The mean nearest-neighbour distance of Li3SeS2 (P4/mmm) depends on the pressure. We seek the setting that gives 2.596 Å, within 0.009 Å, using calculations with PET-OMat-S in UPET. The search is restricted to the settings at which runs can be performed, namely 0, 5, 10, 15 and 20 GPa.

A first calculation at 0 GPa gives a value of 2.661 Å.

We know from physics that pressure usually brings the atoms closer together. With the present value too high, the appropriate next setting is 5 GPa, and the calculation there gives 2.601 Å.

The result is within the tolerance, so the target of 2.596 Å is met and no further runs are needed.